The target is a volume per atom of 11.8 Å³ ± 0.4 Å³. Among 13 crystals that contain zirconium, candidates are calculated one by one using PBEsol (VASP 6.6.1). For guidance, the already known mean atomic mass of the candidates is tabulated below.

```
candidate   structure  mean atomic mass (u)
Zr4Si5Ge3          Cm                 60.27
ZrHf6InN8       Fm-3m                 86.81
Ba2ZrGeO6       Fm-3m                 53.45
Zr2HfAlN4        Pmm2                 55.49
Zr4Al2CO         P312                 55.86
Zr2HfC3         P-3m1                 66.16
Zr3Hf3AlPb        R-3                130.42
Ce3ZrO8          C2/c                 53.30
ZrAlC2         P4/mmm                 35.56
ZrHf2Pb3O9       Amm2                 80.92
Zr2TiSi2       P4/mbm                 57.30
LuZrHf2          Pmm2                155.79
ZrTi2N3          C2/m                 38.16
```

The selection is guided by earlier results for crystals that contain zirconium: in these, mean atomic mass and volume per atom mostly increase together.

For Zr2TiSi2, the first candidate, the calculated volume per atom is 17.3 Å³. Since the result is too high, the next candidate has a lower mean atomic mass. ZrAlC2, with 35.56 u, gives 11.5 Å³. This is the crystal that was sought, and the search ends.